# Finding the biaxial strain in the (001) plane that gives BaSrTi2O6 (Fm-3m) the required mean nearest-neighbour distance

We want the biaxial strain in the (001) plane at which BaSrTi2O6 (Fm-3m) has a mean nearest-neighbour distance of 2.097 Å, to within 0.002 Å. The runs below use PBEsol in VASP. Only the settings -2.4, -1.2, 0, +1.2 and +2.4 % can be used here, so any value in between has to be judged from these runs.

Run 1 is at 0 % and yields 2.131 Å.

At this point the result is too high. It is known that stretching a crystal usually moves its atoms apart. Following that, the next run uses -2.4 %, and the value there is 2.096 Å. That result is close enough to the target, and the search ends.